### Finding the pressure at which ZnSiP2 (chalcopyrite) reaches a target band gap

Target: a band gap of 0.54 eV for ZnSiP2 (chalcopyrite), with a tolerance of 0.05 eV. We vary the pressure and calculate each case with r2SCAN in the unnamed plane-wave code. The settings we can actually compute are -2, -1, 0, 1.8, 4.2, 9, 18, 30, 45 and 60 GPa, and no others.

Run one, at 0 GPa: 1.55 eV. Too high, and with a single point the direction is unclear. A second run at -2 GPa gives 1.60 eV.

Fit a straight line to the last two results and the target lands at roughly 40.4 GPa. At 45 GPa, the nearest setting, we get 0.78 eV. Drawing a line through the last two points puts the target near 58.8 GPa. We take 60 GPa, the closest option, and get 0.57 eV. So 60 GPa does it, giving 0.57 eV. In total we needed four runs.